The goal is to find the share of Si replaced by Sn at which the mean nearest-neighbour distance for SiGe (zinc blende) comes to 2.463 Å, within 0.010 Å. I ran LDA calculations in VASP at several settings. The calculations can only be done at 0, 25, 50, 75 and 100 %. Any answer has to come from that set.

The first run, at 25 %, gives 2.425 Å. The value is below the target, but a single run doesn't show the direction. A second run at 0 % gives 2.384 Å. The linear estimate from the last two runs is about 48 %. I used the nearest available setting, 50 %, and got 2.462 Å. This one is inside the tolerance, which ends the search.